Among 11 crystals that contain boron, one with a minimum direct gap of 9.085 eV, within 0.200 eV, was sought. Each candidate was calculated in turn with r2SCAN in VASP.

Before the search, the volume per atom of each candidate was already known from earlier calculations:

| candidate | structure | volume per atom (Å³) |
|---|---|---|
| B4SbP3 | Amm2 | 13.177 |
| Ga2BN3 | R3 | 9.416 |
| B3P2N | Imm2 | 9.616 |
| AlB2N3 | Cc | 8.922 |
| KBe2BBr2O3 | R32 | 17.905 |
| AlB2Sb3 | Imm2 | 21.646 |
| BN | wurtzite | 5.913 |
| NaMgBO3 | C2/c | 9.833 |
| AlB3As4 | Amm2 | 16.048 |
| Al2BN3 | P6_3mc | 8.973 |
| Al2In4B2Sb3As5 | C2 | 25.038 |

The choice of the next candidate was guided by earlier results for crystals that contain boron: in these, a larger volume per atom was mostly found together with a smaller minimum direct gap.

Ga2BN3 was taken as the first candidate. Its minimum direct gap was 3.014 eV. To raise the value, a smaller volume per atom was needed. BN, with a volume per atom of 5.913 Å³, came next and gave 8.957 eV. This was the crystal that had been looked for, and the search ended after two runs.